## Finding the pressure at which Mg3ZnO4 (P4/mmm) attains a chosen minimum direct gap

Using PBEsol in FLEUR MaX-R8.1, I searched for the pressure at which the calculated minimum direct gap of Mg3ZnO4 (P4/mmm) equals 3.74 eV to within 0.02 eV. Calculations can be carried out only at the following settings: 0, 2.5, 5 and 10 GPa.

My first run used 2.5 GPa and gave a value of 3.63 eV. With the result below the target and no direction yet known, I tried 5 GPa next, which gave 3.75 eV. With this value inside the tolerance, I stopped the search after two runs in total. Between the computed settings, 3.74 eV would be reached exactly at approximately 4.79 GPa.